## AlGaCO (P3m1): pressure required for a target mean nearest-neighbour distance

The pressure is sought at which AlGaCO (P3m1) has a mean nearest-neighbour distance of 1.9332 Å, within 0.0030 Å, using calculations with RPBE in SIESTA 5.4.2. Runs could be performed at 0, 5, 10, 15 and 20 GPa and at no other settings.

A first calculation at 0 GPa gives 1.9529 Å. Since pressure usually brings the atoms closer together and the present value is too high, 5 GPa is the natural next setting. It yields 1.9328 Å. This is close enough to the target, and two runs suffice.